### Searching crystals that contain tellurium for a target elastic constant C12

Among 12 crystals that contain tellurium, we look for one with an elastic constant C12 of 26 GPa ± 1 GPa. Candidates are calculated one by one with PET-OMAD-S in UPET 0.3.1.

From earlier calculations, the candidates have the following mean nearest-neighbour distances:

| candidate | structure | mean nearest-neighbour distance (Å) |
|---|---|---|
| Cd5Te4Se | I4/mmm | 2.900 |
| TlSbTe2 | R-3m | 3.131 |
| MgCd2Te3 | P3m1 | 2.802 |
| CdPbTe2 | R-3m | 3.062 |
| BePbTeS | R3m | 2.361 |
| Zn3Cd3TeS5 | P3m1 | 2.397 |
| CdHgTeSe | R3m | 2.693 |
| Mg2Zn2TeS3 | P3m1 | 2.420 |
| MgTe | rock salt | 2.952 |
| LiBiTe2 | R-3m | 3.018 |
| CaLi3GaTe4 | P-43m | 2.730 |
| In2TeC | R-3m | 2.588 |

The choice follows a trend from earlier results for crystals that contain tellurium: where the mean nearest-neighbour distance is larger, the elastic constant C12 is mostly lower. The first candidate is TlSbTe2, with an elastic constant C12 of 19 GPa. Since the value falls short of the target, we pick LiBiTe2, with a smaller mean nearest-neighbour distance of 3.018 Å. Its result is 20 GPa. This is too low, so the next candidate has a smaller mean nearest-neighbour distance: Cd5Te4Se, at 2.900 Å. It gives 54 GPa. Drawing a straight line through the last two points gives a mean nearest-neighbour distance of about 2.997 Å for the target. MgTe, with 2.952 Å, is the nearest remaining candidate and gives 27 GPa. This crystal is the match, and the search concludes.